Finding the pressure that gives SrSnO3 (cubic perovskite) a chosen volume per atom

This section describes a search: at which pressure does the volume per atom of SrSnO3 (cubic perovskite) come to 13.15 Å³, within 0.04 Å³? The calculations were done with PBEsol, using GPAW. Only the settings 0, 2.5, 5 and 10 GPa can be computed, and the search is restricted to these values.

The first run, at 0 GPa, gives 13.34 Å³. The result so far is too high, and pressure lowers the volume per atom. On that basis the search continues with 2.5 GPa, which returns 13.14 Å³. That is close enough to the target of 13.15 Å³, and the search stops after two runs. If we interpolate between the runs, the setting for exactly 13.15 Å³ comes out at about 2.38 GPa.